Finding the pressure that gives AlGaIn2S6 (P-6m2) a target minimum direct gap

The search looks for the pressure that brings the minimum direct gap of AlGaIn2S6 (P-6m2) to 2.013 eV within 0.020 eV, using PBE0@PBE calculations in GPAW. The structures were relaxed beforehand with PBEsol. Only the settings 0, 1, 2 and 4 GPa are available for runs.

Starting at 2 GPa, the result is 2.182 eV. This is too high, and one run does not show which way to go, so a second run is made at 4 GPa. It gives 2.333 eV.

From a straight line through the last two results, the target lies near −0.2 GPa. At 0 GPa, the closest available setting, the result is 2.014 eV. This is within the tolerance, so the search ends.